**Which biaxial strain in the (001) plane gives Al2CuRh (P4mm) the strain normal to the plane we want?**

The task is to find the biaxial strain in the (001) plane at which Al2CuRh (P4mm) has a strain normal to the plane of 1.5 %, within 0.2 %. I use PBE in SIESTA 5.4.2 for the calculations. I can only run the calculations at -2, -1, +1 and +2 %, so the answer must be picked from these settings.

Starting at +1 %, I obtain -0.8 %. With the value too low, I look at what we know: a crystal that is stretched in a plane usually gets thinner across it. This points me to -1 %, and that run gives 0.9 %.

According to a linear estimate from the last two runs, about -1.7 % should hit the target. The nearest available choice is -2 %. It yields 1.8 %. The target of 1.5 % falls between the results of the neighbouring settings -2 % and -1 %, and neither lies within the tolerance. So I end without a match and note -2 % as the closest, with 1.8 %. Drawing a straight line between the two results, I estimate about -1.7 %.